Using PBEsol in Quantum ESPRESSO, I searched for the biaxial strain in the (10-10) plane at which YZnGaO4 (R3m) has a mean nearest-neighbour distance of 1.9740 Å, within 0.0010 Å. I can only run the calculation at the following settings: -1.6, -0.8, 0, +0.8 and +1.6 %.

My first run was at 0 %, and the result is 1.9821 Å.

So far the value is too high. Since stretching a crystal usually moves its atoms apart, I moved to -0.8 %, which gives 1.9739 Å.

I accepted this value, since it lies within the tolerance, and made no further runs.

From an interpolation between the runs, I estimate that exactly 1.9740 Å is reached near -0.790 %.